### Candidates for a given formation energy among crystals that contain magnesium

The question addressed is which of 13 crystals that contain magnesium has a formation energy of -0.7385 eV/atom, within 0.0600 eV/atom. The formation energy is calculated one candidate at a time with PBE in VASP 6.6.1.

Earlier calculations provide the mean nearest-neighbour distance of every candidate, as shown below.

| candidate | structure | mean nearest-neighbour distance (Å) |
|---|---|---|
| Ca6MgAu | C2/m | 3.1795 |
| Mg3Bi2 | P-3m1 | 2.9918 |
| MgCuO2 | Ama2 | 1.9622 |
| MgPb2SeS2 | Immm | 2.8275 |
| MgCdPCl | Pmm2 | 2.4964 |
| MgCd | WC type | 3.0464 |
| MgSnN2 | P3m1 | 2.0654 |
| Mg2ZnCdS4 | Cm | 2.4239 |
| Mg2HfSn2O8 | C2/m | 2.0471 |
| MgZn2CdSe4 | P3m1 | 2.5265 |
| CaMgAl8Co2 | Cmmm | 2.5236 |
| MgSnO3 | I4/mcm | 2.0936 |
| Mg4SnN4 | P-43m | 2.0990 |

For crystals that contain magnesium, it is known from earlier results that a larger mean nearest-neighbour distance mostly goes with a higher formation energy. Candidates are chosen with this in mind.

A first calculation was made for Ca6MgAu, giving -0.1704 eV/atom. Since the result was too high, MgPb2SeS2 was chosen next for its smaller mean nearest-neighbour distance of 2.8275 Å. A value of -0.7599 eV/atom was obtained. This crystal is therefore taken to be the one sought, and the search is concluded after two runs.